## Screening crystals that contain tin for a chosen minimum direct gap

The target is a minimum direct gap of 0.663 eV, within 0.080 eV, among 10 crystals that contain tin. Each candidate is calculated separately with PBE in SIESTA.

The formation energy of the candidates, taken from earlier calculations, is listed below.

```
candidate	formation energy (eV/atom)
Si14GeSn (Amm2)	0.0424
HfSnO4 (P2_1/c)	-2.4874
GeSnC14 (Amm2)	0.8565
GeSnN2 (R3m)	0.0852
ZrTiSn2O6 (P4mm)	-2.4110
Ba3ZrHfSnO9 (Amm2)	-3.0472
Sn2CN4 (Pm)	0.6712
BaSr2Sn3O9 (Cmmm)	-2.1702
ZrGe2SnO6 (Fm-3m)	-1.5230
SiGeSnO6 (P2)	-1.6488
```

Earlier results for crystals that contain tin show that those with a higher formation energy mostly have lower values of minimum direct gap. This guides the choice. The first candidate is ZrTiSn2O6, with a minimum direct gap of 2.143 eV. This is more than the target, which points toward a higher formation energy. Si14GeSn, with 0.0424 eV/atom, gives 0.633 eV. The search therefore ends here with the crystal sought.